# On the strain along [010] under uniaxial stress required for a prescribed volume per atom of Al3Ga5Sb6As2 (Pm)

We determine the strain along [010] under uniaxial stress at which the volume per atom of Al3Ga5Sb6As2 (Pm) reaches 27.40 Å³ to within 0.02 Å³, using PBEsol calculations performed with VASP. Runs could be performed exclusively at 0, +0.8, +1.6 and +2.4 %, and no intermediate settings were considered.

A first calculation is made at +2.4 %, giving 27.59 Å³. The current value is too high. As stretching a crystal usually gives it more volume, the appropriate next setting is +0.8 %, for which the calculation returned 27.39 Å³. This value lies within the tolerance, and the search therefore ends after two runs. The interpolated setting for exactly 27.40 Å³ is approximately +0.880 %.